## Setting the transverse strain of CsClO4 (F-43m) through the strain along [110] under uniaxial stress

This workflow searches for the strain along [110] under uniaxial stress that brings the transverse strain of CsClO4 (F-43m) to 0.378 % (tolerance 0.040 %). Each run is a MACE-MPA-0+D3(BJ) calculation in MACE. The workflow supports runs at the following settings only: -1, -0.5, +0.5 and +1 %.

We start at +0.5 %, which gives −0.186 %. At this point the result is too low. It is known that a crystal that is stretched in one direction usually shrinks across it, so the search moves to −1 %, obtaining 0.361 %. That is within the tolerance of the target value, and no further runs are needed.